At which thickness of a hydrogen-capped film with (010) faces does the ionisation energy of Si3Sn (Fmm2) come to 4.969 eV, within 0.030 eV? We settle this by calculations with PBEsol in GPAW. Calculations are available only at the following settings: 4.8, 9.6, 14.4 and 19.2 Å.

At 14.4 Å, the first run gives 4.352 eV. Being below the target, this result calls for a second run to find the trend. At 4.8 Å we obtain 4.962 eV. This is close enough to 4.969 eV to end the search, which took two runs in total.